Which of 13 crystals of space group Cm has an effective electron mass of 0.442 mₑ, within 0.020 mₑ? We calculate the effective electron mass one candidate at a time with rev-vdW-DF2 in CP2K 2026.2. The crystal structures used here are relaxed beforehand with PBE. We start from the band gap of each candidate, which earlier calculations provide. These values appear in the table below.

| candidate | band gap (eV) |
|---|---|
| MgGe2PbN4 | 1.177 |
| Zn3Cd2PbSe6 | 1.113 |
| AlIn2BN4 | 0.575 |
| Al6PN5 | 0.699 |
| ScAl3Ga2B2N8 | 3.130 |
| Al2SiGeO7 | 3.387 |
| Y2AlBN4 | 1.758 |
| Zn3Hg2PbSe6 | 0.952 |
| AlGa2BN4 | 2.643 |
| Al3GaAs3N | 0.552 |
| YAl4GaN6 | 2.790 |
| Zn3CdHgPbSe6 | 0.930 |
| Ga3As2P | 0.403 |

Earlier results for crystals of space group Cm show that those with a larger band gap mostly have a larger effective electron mass. We use this to guide the choice. We begin with Ga3As2P and obtain an effective electron mass of 0.032 mₑ. Too low, so we pick YAl4GaN6, with a larger band gap of 2.790 eV, and get 0.304 mₑ. The result is too low. Next comes Al2SiGeO7, whose band gap is larger at 3.387 eV, and it yields 0.442 mₑ. So this crystal is the one we look for, found after three runs.